At what biaxial strain in the (001) plane does the volume per atom of W2MoSi6 (C222) reach 12.779 Å³, within 0.020 Å³? Calculations with PET-OMAD-S+D3(BJ) in UPET answer this question. The settings open to calculation are -1, -0.5, 0, +0.5 and +1 %.

The first run, at 0 %, gives 12.873 Å³. The value so far is too high. It is known that stretching a crystal usually gives it more volume. The next setting is therefore -1 %, on the side this points to. It gives 12.706 Å³.

A straight line through the last two runs reaches the target at about -0.56 %. The nearest available setting is -0.5 %, and it gives 12.790 Å³. The tolerance is satisfied. The search therefore ends.